Choice of the strain along [0001] under uniaxial stress for a prescribed volume per atom of MgZnO2 (P3m1)

We determine the strain along [0001] under uniaxial stress at which the volume per atom of MgZnO2 (P3m1) reaches 12.069 Å³ within 0.010 Å³, using PBEsol calculations in VASP. Calculations are available only at the following settings: 0, +1.5, +3 and +4.5 %.

The first setting, 0 %, yields 11.856 Å³. It is known that stretching a crystal usually gives it more volume. As the value so far is too low, the search moves to +3 %, which gives 11.993 Å³. A straight line through the last two runs reaches the target at about +4.7 %. The nearest available setting, +4.5 %, gives 12.066 Å³. As this is within tolerance of the target value, no further runs are needed.

The runs, in chronological order, are summarized in the following table.

```
strain (%)  volume per atom (Å³)
0                         11.856
3                         11.993
4.5                       12.066
```